Screening crystals of space group Pmc2_1 by minimum optical phonon frequency

Among 13 crystals of space group Pmc2_1, we want one whose minimum optical phonon frequency is 127 cm⁻¹, within 4 cm⁻¹. The minimum optical phonon frequency comes from PET-MAD-S 1.6 calculations in UPET, one crystal at a time.

Below is the mean atomic mass of each candidate. These values are already known.

| candidate | mean atomic mass (u) |
|---|---|
| TiMoSi2 | 50.0 |
| SrLi2CdSb2 | 76.2 |
| Na2SrCdSb2 | 81.6 |
| ZrHfB2 | 72.8 |
| Si3Ge | 39.2 |
| HfTiB2 | 62.0 |
| ZrTa3Si2 | 115.0 |
| HfPtSi2 | 107.4 |
| Al2PN | 24.7 |
| ZrHfSi2 | 81.5 |
| ZnCdSe2 | 83.9 |
| Pt2SiPb | 156.4 |
| K2SrCdSb2 | 87.0 |

Among crystals of space group Pmc2_1, the minimum optical phonon frequency is mostly lower where the mean atomic mass is higher. This is known from earlier results. We choose candidates with it in mind. The search begins with K2SrCdSb2, which gives 51 cm⁻¹. This falls short. We try Al2PN, with a lower mean atomic mass of 24.7 u. It gives 151 cm⁻¹. From the last two points, a straight line suggests a mean atomic mass near 39.7 u. We take Si3Ge, which has 39.2 u. The result is 82 cm⁻¹. The target was 127 cm⁻¹. Based on the results and the rule behind the search, the mean atomic mass of the wanted crystal should lie between 24.7 u and 39.2 u. No candidate left to try has a mean atomic mass there. The nearest value came from Al2PN: 151 cm⁻¹.